For ZnTe (zinc blende), the aim is a linear thermal expansion coefficient at 300 K of 7.70 ×10⁻⁶/K, within 0.04 ×10⁻⁶/K, and the quantity to be varied is the share of Zn replaced by Be. The calculations were carried out at the PBEsol level in VASP 6.6.1. Calculations are, however, available only at 0, 25, 50, 75 and 100 %, so the answer must be drawn from these settings alone.

The calculation at 50 % returns 7.92 ×10⁻⁶/K. This is too high, and a single run does not show in which direction to proceed, so a second run is made at 75 %. It gives 7.71 ×10⁻⁶/K. The result lies within the tolerance, so no further runs are needed.